Locating a target band gap among crystals of space group C2

A band gap of 3.178 eV, to within 0.100 eV, is the aim of a search among 9 crystals of space group C2. Candidates are calculated one at a time with PBEsol in SIESTA. The geometries were taken from an earlier relaxation with HSE06.

Known values of the mean atomic mass are given for all candidates in the following table.

| candidate | mean atomic mass (u) |
|---|---|
| Si3Sn3N8 | 39 |
| Hf3Si3N8 | 52 |
| MgZn3C4N8 | 24 |
| Si3Ge3N8 | 30 |
| Zr2HfTiS6O2 | 53 |
| Mg3ZnC4N8 | 19 |
| Zr2HfTiS2O6 | 47 |
| Zr2HfTiS4O4 | 50 |
| Sc2In2P3F3 | 47 |

Earlier results for crystals of space group C2 indicate that a higher mean atomic mass mostly comes with a smaller band gap, and the candidates are chosen with this in mind. A band gap of 1.421 eV is obtained for the first candidate, Si3Sn3N8. This is too low, so a crystal with a lower mean atomic mass is taken next: MgZn3C4N8, with 24 u. It gives 3.767 eV. Linear estimation from the last two results gives a mean atomic mass of about 28 u. The nearest remaining candidate, Si3Ge3N8 (30 u), is calculated and gives 3.121 eV. The target value of 3.178 eV is reached with this crystal, after three runs in total.